This part of the work searches over pressure for W2MoS9 (Cmmm) until its lattice parameter a matches 8.950 Å to within 0.004 Å, using PBEsol calculations in CP2K. Runs are only possible at 0, 0.5, 1 and 2 GPa.

The first run, at 0 GPa, gives 9.031 Å.

So far the result is too high. Since pressure usually shortens the lattice parameters, we moved to 0.5 GPa next, and that gave 9.011 Å.

Following a straight line through the last two runs, the target should be near 2.02 GPa. At 2 GPa, the nearest setting available, we get 8.950 Å.

We are now within the tolerance of the target, so no further runs are needed. In total the search took three runs.